The question is which pressure brings the density of AlBiO3 (R3m) to 8.56 g/cm³, within 0.02 g/cm³. Each run uses PBEsol in GPAW. The search is limited to runs at 0, 2.5, 5 and 7.5 GPa.

The search starts at 0 GPa and gets 8.42 g/cm³. The value so far is too low. Since pressure raises the density, the next run uses 2.5 GPa, which gives 8.57 g/cm³. That is close enough to 8.56 g/cm³, within tolerance, so no further run is made. Between runs, interpolation places exactly 8.56 g/cm³ near 2.33 GPa.